To find the biaxial strain in the (001) plane at which Zn2SeS (P-4m2) has a mean nearest-neighbour distance of 2.410 Å (within 0.001 Å), calculations were run with CHGNet 0.3.0 using the chgnet package. Within this data set, results can only be looked up at -1, 0, +1 and +2 %.

The first setting tried is 0 %, and the result is 2.396 Å. The current value is too low, and stretching a crystal usually moves its atoms apart. The search therefore moves to +2 %, which gives 2.410 Å. This meets the target of 2.410 Å within the tolerance. The search took two runs in total.